# Finding the biaxial strain in its plane that gives Nb2PdTe6 (single layer) a target mean nearest-neighbour distance

This search asks which biaxial strain in its plane gives Nb2PdTe6 (single layer) a mean nearest-neighbour distance of 2.7543 Å, within 0.0007 Å. The calculations are done with rev-vdW-DF2 in CP2K 2026.2. Runs can be done at -1.5, -0.75, 0, +0.75 and +1.5 %, but not at any setting in between or beyond.

We start at +0.75 % and get 2.7574 Å. The current result is too high. Given that stretching a crystal usually moves its atoms apart, the setting -0.75 % is the sensible next step, and it yields 2.7504 Å. A straight line through the last two runs reaches the target at about +0.09 %. The nearest available setting is 0 %, which gives 2.7539 Å. This result is close enough, so no further runs are needed.